Among 10 films with (11-20) faces, one with an electron affinity of 3.997 eV, within 0.050 eV, is wanted. The calculations are done with PBEsol in GPAW, candidate by candidate. The band gap of each candidate is known from earlier calculations and is listed below.

| candidate | crystal structure | film | band gap (eV) |
|---|---|---|---|
| AlIn2As3(11-20) | P3m1 | 8.4 Å | 1.1 |
| Al2CO(11-20) | P-6m2 | 5.2 Å | 1.8 |
| AlInTeC(11-20) | R3m | 5.8 Å | 0.4 |
| ScAlIn2As4(11-20) | P3m1 | 10.6 Å | 1.1 |
| ScInO3(11-20) | R3m | 3.4 Å | 2.2 |
| AlBSbAs(11-20) | P3m1 | 7.5 Å | 0.2 |
| CdZnS2(11-20) | R3m | 7.9 Å | 2.0 |
| CsLuS2(11-20) | P6_3/mmc | 7.9 Å | 2.5 |
| ScAlInN3(11-20) | P3m1 | 6.2 Å | 0.3 |
| Ga2PN(11-20) | P3m1 | 3.5 Å | 2.3 |

Among films with (11-20) faces, earlier results suggest that the electron affinity is mostly smaller when the band gap is larger. The search makes use of this trend.

We begin with Al2CO(11-20). Its electron affinity comes out as 3.131 eV.

That is too low. Moving to a smaller band gap, we take AlIn2As3(11-20), whose band gap is 1.1 eV. Its result is 4.002 eV.

Since this is close enough to 3.997 eV, we have found the crystal and stop here after two runs.